This section determines the pressure required for Au2Bi (cubic Laves) to reach a lattice parameter a of 7.81 Å within 0.01 Å. All runs were performed in GPAW at the LDA level. Calculations are available only at 0, 2, 4 and 6 GPa.

The search was started at 4 GPa, where a value of 7.83 Å was obtained. Because pressure usually shortens the lattice parameters, a result that is too high indicates on which side the next setting lies. 6 GPa was therefore run, giving 7.80 Å. This is within the tolerance of the target, and the search was ended after two runs.